We want to find the biaxial strain in the (0001) plane at which ScGa2InO6 (P-3m1) has a band gap of 1.95 eV, allowing 0.02 eV either way. Each run is a calculation with LDA in SIESTA 5.4.2. Before these calculations, the crystal structures had been relaxed with a different method, PBEsol. Runs are available at -2, -1, 0, +1 and +2 % and at no other settings.

Our starting point is -2 %, which gives 2.24 eV. The value from the first run, made at the end of the range, is too high. The remaining settings all lie on one side, so 0 % comes next. It yields 2.05 eV. The straight line through our last two points crosses the target near +1.1 %. Running at +1 %, the closest setting, gives 1.96 eV. This result is close enough to the target, so the search stops after three runs.